**Selection of a crystal with a given density from crystals that contain chlorine**

Among 13 crystals that contain chlorine, a crystal with a density of 3.90 g/cm³ (tolerance 0.10 g/cm³) is sought. Candidates are calculated one after the other with r2SCAN+SOC using the unnamed plane-wave code.

The following table gives the mean atomic mass, already known, for every candidate.

\begin{tabular}{lrr}
\hline
candidate & structure & mean atomic mass (u) \\
\hline
Zr2Pb2P3Cl3 & P-6m2 & 80 \\
CsRbPtCl6 & F-43m & 70 \\
Cs2PtCl5F & I4mm & 73 \\
Rb2PtCl6 & Fm-3m & 64 \\
WPb3BrClO5 & Cmcm & 91 \\
Cs2PtCl6 & Fm-3m & 75 \\
PbCl2 & Pnma & 93 \\
Cs2TeCl6 & Fm-3m & 67 \\
Cs2PtCl3F3 & Fmm2 & 69 \\
Ti2Pb2P3Cl3 & P-6m2 & 71 \\
Cs2SnCl6 & Fm-3m & 66 \\
Cs2PtClF5 & I4mm & 66 \\
Hf2Pb2P3Cl3 & P-6m2 & 97 \\
\hline
\end{tabular}

For crystals that contain chlorine, a higher density has mostly been found together with a higher mean atomic mass in earlier results, and candidates are chosen on this basis.

The search is begun with Hf2Pb2P3Cl3, for which 6.98 g/cm³ is obtained. Since the result is too high, a lower mean atomic mass is required. The candidate Cs2PtCl5F (73 u) gives 4.09 g/cm³. A straight line through the last two results puts the target at a mean atomic mass of about 71 u. Of the remaining candidates, Ti2Pb2P3Cl3 comes nearest (71 u) and gives 5.60 g/cm³. With Ti2Pb2P3Cl3, the distance to the target increases, so the mean atomic mass cannot be the only relevant quantity. The search is carried on. As the value lies above the target, Cs2SnCl6 is selected, having a lower mean atomic mass of 66 u. It gives 3.44 g/cm³. A straight line through the last two results puts the target at a mean atomic mass of about 67 u. Of the candidates left, Cs2TeCl6 comes nearest, at 67 u. It gives 3.41 g/cm³. The result for Cs2TeCl6 moved away from the target, contrary to the rule of thumb, so the mean atomic mass is evidently not the only factor. The search is continued. As the value lies below the target, CsRbPtCl6 is selected, having a higher mean atomic mass of 70 u. It gives 3.95 g/cm³. The target is reached with CsRbPtCl6, for which 3.95 g/cm³ is obtained, after six runs in total.